Calculations with PET-MAD-S 1.6 (UPET 0.3.1) were run on one candidate after the other to find which of 11 crystals of space group Cm has a mean nearest-neighbour distance of 2.849 Å, with a tolerance of 0.030 Å.

For each candidate, the known mean atomic mass is given in the following table.

| candidate | mean atomic mass (u) |
|---|---|
| Al3Ga2InAs3P3 | 54.41 |
| HfTi5C3N3 | 41.32 |
| Ta3NbAs2P2 | 105.94 |
| Cd3TeSe2 | 103.80 |
| InBSbN | 65.35 |
| HfNb | 135.70 |
| AlGaIn3Sb4As | 100.31 |
| GaInAsN | 68.37 |
| Zn4HgSe2S3 | 71.62 |
| Sc2Ge2Te5 | 97.02 |
| Si3Ge4Sn | 61.69 |

For crystals of space group Cm, earlier results indicate that the mean nearest-neighbour distance is mostly larger where the mean atomic mass is higher. This relation was used to choose candidates.

1. The first candidate is Ta3NbAs2P2, with a calculated mean nearest-neighbour distance of 2.553 Å.
2. Below target. Next is HfNb, chosen for its higher mean atomic mass (135.70 u), with the result 2.858 Å.

Hence this crystal is the one being looked for, and no further candidates need to be examined.